The aim is to find the thickness of a film with (10-10) faces at which InSb (wurtzite) has a minimum direct gap of 0.466 eV, within 0.050 eV. Each run is a PW91 calculation in GPAW 26.7.0. Relaxation of the structures was done earlier, using PBEsol. Runs can only be done at 4, 8, 12 and 15.9 Å.

The first setting is 4 Å, and it gives 1.510 eV. An end setting was tried first, and the value it gave lies above the target. The remaining candidates are therefore all on one side. 12 Å is next and yields 0.641 eV. That step went the right way, though not far enough. A run at 15.9 Å, further in the same direction, gives 0.449 eV. This is within the tolerance. The search is complete.